My question here is which of 14 crystals that contain tungsten reaches a formation energy of -0.70 eV/atom, with a tolerance of 0.03 eV/atom. I answered it by calculating candidates one after another with MACE-MPA-0 in MACE. Earlier calculations provide the volume per atom of every candidate, and I collect them here.

```
candidate          volume per atom (Å³)
VW3Si8 (Cmmm)                      13.4
Ti3WC4 (R-3m)                      10.2
TiV2W3N6 (Imm2)                     9.5
TiW2Si2C5 (R3m)                    11.9
TiCo8W3 (P-4m2)                    12.1
PtIrRuW (Pmm2)                     14.8
RuW (Fd-3m)                        14.9
HfCr2WN4 (P3m1)                     9.8
NbWSiC (R3m)                       13.4
W5Si9Ge (Fmm2)                     13.7
In2WB2 (Imm2)                      15.2
Ti2CoCu3W2 (I4mm)                  13.9
W2P3 (P-6m2)                       15.5
Ti3WSi4 (Pmmm)                     14.6
```

For crystals that contain tungsten, previous results indicate that the formation energy is mostly higher when the volume per atom is larger. This tells me which candidate to take next.

I began with W2P3, for which the formation energy comes out as -0.32 eV/atom. The result is above the target. Moving to a smaller volume per atom, I took VW3Si8, at 13.4 Å³, which gives -0.38 eV/atom. As the value is too high, I went on to TiW2Si2C5, whose volume per atom of 11.9 Å³ is smaller. The calculation gives 0.05 eV/atom. Against the tendency I had assumed, TiW2Si2C5 moves the value away from the target. This shows that the volume per atom does not determine everything. The search continues. As the value is too high, I went on to TiV2W3N6, whose volume per atom of 9.5 Å³ is smaller. The calculation gives -0.72 eV/atom. That matches the target of -0.70 eV/atom, and the search among the crystals is complete.